The question was at which thickness of a film with (10-10) faces the work function of Zr2AlN (P6_3/mmc) reaches 3.85 eV, to within 0.01 eV. I've tried to answer it with r2SCAN calculations in VASP 6.6.1. I should mention that the crystal structures were relaxed beforehand with PBE, not with the method used here. Bear in mind that the only settings available for runs are 5.6, 8.5, 11.3 and 14.1 Å.

I started at 8.5 Å, which gave 3.96 eV.

Since the result is above the target and one run says nothing about the direction, I ran a second calculation at 11.3 Å, which came to 3.90 eV.

Since the value moved towards the target without reaching it, I carried on in the same direction to 14.1 Å, which gave 3.84 eV.

That falls within the tolerance, so no further runs were needed.